Target: a band gap of 2.82 eV for Li2NbSbO6 (R-3), within 0.01 eV. Calculations with WC in FLEUR search over strain along [0001] under uniaxial stress. Structural relaxation used a different method, PBEsol. Available settings for runs: -0.75, 0, +0.75 and +1.5 %, and none in between.

A first calculation at 0 % yields 2.85 eV. That is too high, and one run does not show which way to go. A second run at +1.5 % gives 2.78 eV.

A straight line through the last two runs reaches the target at about +0.64 %. The nearest available setting, +0.75 %, gives 2.82 eV. That is close enough to 2.82 eV, within tolerance, so no further run is made.